We search among 11 crystals that contain sulfur for one with a density of 5.467 g/cm³ within 0.100 g/cm³, computing one candidate after the other with Stillinger-Weber in LAMMPS.

For each candidate, the mean atomic mass is already known:

```
candidate         mean atomic mass (u)
Zn6TeSe4S (P3m1)                    72
Zn3Cd2HgS6 (P1)                     68
Hg4TeS3 (I-42m)                    128
ZnHg3S4 (P-43m)                     99
Hg3Se2S (Imm2)                     132
Zn6TeS5 (P3m1)                      57
Cd3HgS4 (P3m1)                      83
Zn6Te4SeS (C2)                      84
ZnCdSeS (Pmc2_1)                    72
ZnCd3Te2SeS (Pm)                    96
CdHg2Te2S (Imm2)                   133
```

Among crystals that contain sulfur, a higher mean atomic mass mostly goes with a higher density, according to earlier results. This guides our choice of candidates.

The search begins with Hg3Se2S and obtains 8.090 g/cm³. We need a lower mean atomic mass and take Zn6TeSe4S, with 72 u. It returns 5.127 g/cm³. A linear estimate from the last two results suggests a mean atomic mass of roughly 79 u. The closest remaining candidate is Cd3HgS4 (83 u), which yields 5.550 g/cm³. The result satisfies the target 5.467 g/cm³, so the search ends here. It takes three runs.